# Adjustment of the lattice parameter b of TaNO (C2/m) by variation of the share of Ta replaced by Nb

For TaNO (C2/m), the share of Ta replaced by Nb is to be found at which the lattice parameter b comes to 3.8619 Å, with a tolerance of 0.0007 Å. The runs are done with r2SCAN in VASP. Only the settings 0, 25, 75 and 100 % can be used for the runs.

First, 0 % is tried. This gives 3.8642 Å. Too high a value was returned by the first run, made at an extreme setting. This left settings on a single side, of which 75 % was taken next. It gave 3.8544 Å. The last two runs are joined by a straight line, which meets the target at about 18 %. The nearest setting, 25 %, gives 3.8622 Å. The search ends at 25 %, where 3.8622 Å is obtained, after three runs.